### Locating the share of S replaced by Se that sets the lattice parameter a of ZrTiS6 (Pm)

The aim was to find the share of S replaced by Se that brings the lattice parameter a of ZrTiS6 (Pm) to 5.3373 Å, within 0.0300 Å. The calculations used rVV10 in the unnamed code. Only the settings 0, 33.3, 50, 83.3 and 100 % can be computed.

We started at 50 % and obtained 5.2663 Å. The value was too low, but one run cannot show the direction. We therefore ran a second calculation at 0 % and obtained 5.1247 Å. Drawing a straight line through the last two results gives about 75 % for the target. The closest setting available, 83.3 %, gave 5.3930 Å. The search ends without a suitable setting. The neighbouring settings 50 % and 83.3 % bracket the target of 5.3373 Å. Both results lie outside the tolerance. The nearer result is 5.3930 Å, obtained at 83.3 %. Linear interpolation places the target at about 69 %.